### Search over biaxial strain in the (0001) plane for a wanted band gap of CaPbF4 (R-3m)

Calculations with WC in Elk 10.4.9 were used to find the biaxial strain in the (0001) plane at which CaPbF4 (R-3m) has a band gap of 4.57 eV, within 0.01 eV. The calculations were done on structures that had previously been relaxed with PBEsol. The settings at which runs are possible are limited to -2, -1, 0, +1 and +2 %.

A first run was made at 0 % and gave 4.54 eV. Too low a value was obtained, and one run does not show which way to go. A second run at -1 % gave 4.51 eV.

A straight line through the last two runs reaches the target at about +1.0 %. The nearest available setting, +1 %, was run next and gave 4.58 eV. With this result the target of 4.57 eV is reached within the tolerance, and the search was ended after three runs.

All runs described above are listed below in the order in which they were made.

| strain (%) | band gap (eV) |
|---|---|
| 0 | 4.54 |
| -1 | 4.51 |
| 1 | 4.58 |